Out of 8 crystals that contain tungsten, we want the one with a volume per atom of 11.04 Å³ within 0.10 Å³. The volume per atom comes from RPBE calculations in the unnamed code, done candidate by candidate.

The candidates and their known mean atomic mass are listed in the table below.

```
candidate,structure,mean atomic mass (u)
TiWBC,R3m,63.6
TiWPC,R3m,68.7
TiWCN,R3m,64.4
WMoN,P2/m,97.9
TiWCO,R3m,64.9
NbW2Mo,Pmmm,139.1
WSiO4,Cmmm,46.0
MnZnW,Ama2,101.4
```

Among crystals that contain tungsten, a higher mean atomic mass mostly goes with a larger volume per atom, according to earlier results. This tells us where to look first.

We start with NbW2Mo, which gives 16.67 Å³. Too high. The next candidate is TiWBC, with a lower mean atomic mass of 63.6 u, and it gives 10.88 Å³. The linear estimate says a mean atomic mass of about 65.7 u. We pick TiWCO, whose mean atomic mass of 64.9 u is the closest available, and obtain 11.00 Å³. This is within the tolerance, so the search ends with this crystal after three runs.